We want the strain along [001] under uniaxial stress at which Li2CdSiS4 (I-4) has a volume per atom of 21.163 Å³, give or take 0.008 Å³. I used PET-OMat-S in UPET 0.3.1 to find it. The settings available to me are -3, -2, -1 and 0 %, and nothing in between.

At 0 %, the first result is 21.259 Å³. The current value is too high. The relevant fact here is that stretching a crystal usually gives it more volume. Following it, the next setting is -1 %. That run gives 21.223 Å³.

From the last two runs, a linear estimate gives about -2.7 %. The closest available choice is -3 %. The result there is 21.145 Å³. Since the target falls between -3 % and -1 %, I tried -2 %. That gives 21.183 Å³. So there is no setting that works. 21.163 Å³ lies between what -3 % and -2 % give, and they are adjacent. Both results are outside the tolerance. Of the two, -3 % is closer at 21.145 Å³. A straight-line estimate gives about -2.5 % for the target.